At which share of Pb replaced by Sn does the density of MgPbSe2 (R-3m) come to 5.5 g/cm³, within 0.1 g/cm³? I settle this with PBE calculations in VASP. I can run the calculations only at the following settings: 0, 33.3, 66.7 and 100 %.

My first calculation is at 33.3 %, with a result of 5.9 g/cm³.

The result exceeds the target. To see which way to move, I make a second run at 66.7 %, which gives 5.5 g/cm³. This is close enough to 5.5 g/cm³, so no further run is needed.